I want the biaxial strain in the (0001) plane at which Ti4CdSnC2 (P-6m2) has a density of 6.352 g/cm³, to within 0.020 g/cm³. The runs are LDA calculations in GPAW. The settings available to me are -1.2, 0, +1.2 and +2.4 %, and no others.

I start at 0 %, which gives 6.565 g/cm³. Stretching a crystal usually lowers its density. With the current value too high, that points me to +2.4 %, and the run there gives 6.339 g/cm³. That is inside the tolerance, and I need no further runs.